The goal is to find the biaxial strain in the (111) plane at which the maximum atomic spin moment for MnHg (CsCl type) comes to 3.745 μB, within 0.008 μB. I ran PBE calculations in VASP at several settings. Keep in mind that runs are only possible at -3, -1.5, 0, +1.5 and +3 %, so the answer has to be one of those settings.

I started at 0 % and got 3.816 μB.

The value is above the target, but a single run doesn't show the direction. A second run at -1.5 % gives 3.778 μB.

From the last two runs, a linear estimate gives about -2.8 %. The next run is at -3 %, the closest setting available, and it gives 3.740 μB.

This one is inside the tolerance, which ends the search.